**The search for a specified maximum gap near the Fermi level among arsenic-doped crystals**

We look among 12 arsenic-doped crystals for one with a maximum gap near the Fermi level of 0.42 eV, within 0.02 eV. The candidates are calculated one after the other with PBE+D3(BJ), using the unnamed plane-wave code.

The table below lists the change in volume per atom of each candidate, taken from earlier calculations.

```json
[
  {"candidate": "MoSeS", "crystal structure": "R3m", "defect": "As-doped, −3% biaxial strain in the (0001) plane, cell of 36 atoms", "change in volume (%)": -1.506},
  {"candidate": "Mo2TeSe3", "crystal structure": "P3m1", "defect": "As-doped, −1.5% biaxial strain in the (0001) plane, cell of 54 atoms", "change in volume (%)": -0.773},
  {"candidate": "BiSbTeSe2", "crystal structure": "R3m", "defect": "As-doped, cell of 35 atoms", "change in volume (%)": -1.445},
  {"candidate": "W2TeSe3", "crystal structure": "P3m1", "defect": "As-doped, cell of 24 atoms", "change in volume (%)": -1.404},
  {"candidate": "WMo3Se3S5", "crystal structure": "Pm", "defect": "As-doped, cell of 24 atoms", "change in volume (%)": -1.238},
  {"candidate": "Ga3In3Te4Se2", "crystal structure": "Cm", "defect": "As-doped, cell of 36 atoms", "change in volume (%)": -2.384},
  {"candidate": "Mo4TeSe4S3", "crystal structure": "Cm", "defect": "As-doped, cell of 24 atoms", "change in volume (%)": -1.680},
  {"candidate": "Hf2Sn2Se3S5", "crystal structure": "Cm", "defect": "As-doped, cell of 24 atoms", "change in volume (%)": -1.563},
  {"candidate": "Mo4Se3S5", "crystal structure": "P3m1", "defect": "As-doped, cell of 36 atoms", "change in volume (%)": -0.648},
  {"candidate": "W3MoS8", "crystal structure": "Pmm2", "defect": "As-doped, cell of 24 atoms", "change in volume (%)": -0.216},
  {"candidate": "InSbTe2S", "crystal structure": "R3m", "defect": "As-doped, cell of 35 atoms", "change in volume (%)": -1.416},
  {"candidate": "WSeS", "crystal structure": "P-6m2", "defect": "As-doped, cell of 24 atoms", "change in volume (%)": -0.297}
]
```

Within arsenic-doped crystals, earlier calculations suggest that a larger change in volume per atom usually comes with a larger maximum gap near the Fermi level. That tendency guides which candidate is tried next.

1. We start with As-doped Ga3In3Te4Se2. Its maximum gap near the Fermi level is 0.21 eV.
2. As the result lies below the target, the next choice is As-doped Mo4TeSe4S3, with a larger change in volume per atom of -1.680 %. It gives 0.42 eV.

This crystal is therefore the one we were looking for, and no further candidates need checking.